To establish the pressure at which the minimum direct gap of Si2SnCO8 (P3m1) equaled 5.12 eV to within 0.02 eV, a series of HSE06@PBE calculations was run in GPAW. The crystal structures had been relaxed with PBEsol before these calculations. Only the settings 0, 1.5, 3, 4.5 and 6 GPa were available for the calculations.

The first run, at 0 GPa, gave 4.69 eV. Since the opening run at an outermost setting fell short of the target, the search continued on the one remaining side, with 3 GPa, which yielded 4.92 eV.

Drawing a straight line through the last two points gave an estimate of about 5.6 GPa. The nearest available setting was 6 GPa, which gave 5.11 eV. The result was accordingly accepted as matching the target of 5.12 eV, and the search was stopped.